Search of crystals that contain iodine for a specified value of formation energy

The aim is to identify which of 9 crystals that contain iodine has a formation energy of -0.366 eV/atom, within 0.040 eV/atom. The formation energy is calculated for one candidate at a time, using r2SCAN in VASP.

For all candidates, the mean nearest-neighbour distance has already been calculated. The values are collected below.

```
candidate    structure  mean nearest-neighbour distance (Å)
Bi2SeSI2        Pmc2_1                                 2.84
Cs2Pb2I3Br3     Pmc2_1                                 3.23
Pt2IN            P-4m2                                 2.23
Li8I7Cl          Fm-3m                                 2.91
CsSnIBr2        P4/mmm                                 3.21
Cd2PI             P3m1                                 2.61
CsPbI2Cl        P4/mmm                                 3.26
Na2HgI4          P-42m                                 2.92
Cs2TeICl5         I4mm                                 2.87
```

Among crystals that contain iodine, a larger mean nearest-neighbour distance has mostly been found together with a lower formation energy in earlier results, and the search is directed accordingly. Starting with Bi2SeSI2, the result obtained is -0.559 eV/atom. Since the result falls short of the target, the next candidate should have a smaller mean nearest-neighbour distance. Cd2PI, at 2.61 Å, is selected and yields -0.367 eV/atom. With this result the search is complete after two runs. The crystal matches -0.366 eV/atom within the tolerance.